## Tuning the volume per atom of CO2 (R-3c) by pressure

This protocol describes a search for the pressure at which the volume per atom of CO2 (R-3c) equals 15.25 Å³ within 0.20 Å³. All runs use HSE06+D3 in VASP. Keep in mind that calculations are possible at 0, 1, 2, 3 and 4 GPa and at no other settings.

Run 1 is made at 1 GPa. Result: 13.70 Å³. Known from physics: pressure lowers the volume per atom. With the current value too low, the search moves to 0 GPa and obtains 15.18 Å³. Since this value is within the tolerance, we stop here, after two runs.